Here the aim is to adjust the pressure until the volume per atom of CoSi2 (fluorite) comes within 0.04 Å³ of 11.86 Å³. Each run is a calculation with LAK in VASP 6.6.1. It should be kept in mind that runs are possible at 0, 5, 10 and 15 GPa and at no other settings.

To begin with, we try 10 GPa, and the result is 12.12 Å³. The value so far is too high. We know that pressure lowers the volume per atom, so the next setting to try is 15 GPa. It gives 11.87 Å³. This lies within the tolerance, and we stop the search at this point.